# Strain along [110] under uniaxial stress and the band gap of BaNaZrBiO6 (P4/nmm)

Target: a band gap of 2.024 eV (within 0.004 eV) for BaNaZrBiO6 (P4/nmm). The strain along [110] under uniaxial stress is varied and each setting is calculated with r2SCAN in VASP. Calculations are available only at -1.5, -1, -0.5 and 0 %.

Starting at 0 %, the run gives 1.971 eV. Because the first run, at the end of the range, gave too low a value, all remaining candidates lie on one side. The next is -0.5 %, with a result of 1.997 eV. By linear estimate from the last two runs, the target lies near -1.02 %. The run at -1 %, the closest setting available, gives 2.024 eV. The result lies within the tolerance, and the search stops here.